This search concerns Zn3HgS4 (Pm). We want its change in volume per atom to come to -2.1 %, within 0.2 %, by choosing the pressure. Each setting is calculated with PBEsol in VASP 6.6.1. Settings in between cannot be run. The allowed settings are 1.5, 3, 4.5 and 6 GPa.

A first run at 4.5 GPa gives -5.4 %. We are below the target. With one run, the trend is unknown. The next run is at 3 GPa and gives -3.7 %. The last two runs give a linear estimate of about 1.6 GPa. The nearest available setting is 1.5 GPa. There we get -2.0 %. This result matches -2.1 % within the tolerance. So the search is complete.